We seek, among 15 crystals of four elements, a crystal with a band gap of 1.623 eV to within 0.100 eV. Each candidate is calculated in turn with PBEsol, using SIESTA. All structures had first been relaxed with r2SCAN, and the present calculations were carried out on these relaxed structures.

The candidates are listed below together with their mean atomic mass, which is known already.

<table>
<tr><th>candidate</th><th>structure</th><th>mean atomic mass (u)</th></tr>
<tr><td>Mn4Hg2SeS5</td><td>P3m1</td><td>71.7</td></tr>
<tr><td>ZrTiWC2</td><td>R3m</td><td>69.4</td></tr>
<tr><td>Cs2Tl2Br3Cl3</td><td>Fmm2</td><td>102.1</td></tr>
<tr><td>HfNi4AsP</td><td>Cmmm</td><td>74.2</td></tr>
<tr><td>Ba3HfTi2O9</td><td>Pmm2</td><td>55.3</td></tr>
<tr><td>Ba2YCu3O8</td><td>P4/mmm</td><td>48.7</td></tr>
<tr><td>Zr2SiGeO8</td><td>I-4</td><td>34.3</td></tr>
<tr><td>TiTaCo3Ru3</td><td>P4mm</td><td>88.6</td></tr>
<tr><td>Sc2AlGaN4</td><td>P3m1</td><td>30.3</td></tr>
<tr><td>Sr2HgB2O6</td><td>R-3m</td><td>44.9</td></tr>
<tr><td>Sc4Au4Ge3Sn</td><td>P-43m</td><td>108.7</td></tr>
<tr><td>KLiNb2O6</td><td>R3m</td><td>32.8</td></tr>
<tr><td>TiTaWC</td><td>P-6m2</td><td>106.2</td></tr>
<tr><td>HfMoCN</td><td>R3m</td><td>75.1</td></tr>
<tr><td>ScNbSi2O8</td><td>I-4m2</td><td>26.8</td></tr>
</table>

Earlier results for crystals of four elements show that those with a higher mean atomic mass mostly have a smaller band gap. This guides the choice among the candidates. Taking KLiNb2O6 as the first candidate, we obtain a band gap of 2.107 eV. Since the result exceeds the target, we turn to a higher mean atomic mass and take Sr2HgB2O6, with 44.9 u, which gives 1.564 eV. That agrees with 1.623 eV within the tolerance, so this crystal is the one we were looking for.